Using PBE in VASP 6.6.1, runs on NaSr3BiO6 (R-3c) are made at several values of strain along [1-100] under uniaxial stress until the volume per atom comes to 16.04 Å³, within 0.01 Å³. It should be recorded that runs were possible at -1.2, 0, +1.2 and +2.4 % and at no other settings.

At +1.2 %, the result was 15.95 Å³. It is known that stretching a crystal usually gives it more volume. As the present value is too low, the search moved to +2.4 %, which gave 16.04 Å³. This result falls within the accepted tolerance around the target of 16.04 Å³. No further setting was tested.